The pressure at which the mean nearest-neighbour distance of ZnCd4HgS6 (Cm) reaches 2.458 Å, within 0.003 Å, is determined from calculations with Stillinger-Weber in LAMMPS. Runs are possible at 0, 1, 2, 3 and 4 GPa only, and no other settings were considered.

The initial run is performed at 1 GPa and gives 2.453 Å.
Because pressure usually brings the atoms closer together, and the current value is too low, the search was moved to 0 GPa. There, 2.466 Å was obtained.
No setting was found within the tolerance. The target, 2.458 Å, falls between the values for the neighbouring settings 0 GPa and 1 GPa, of which 1 GPa comes closest with 2.453 Å. A straight line between them gives the target at approximately 0.6 GPa.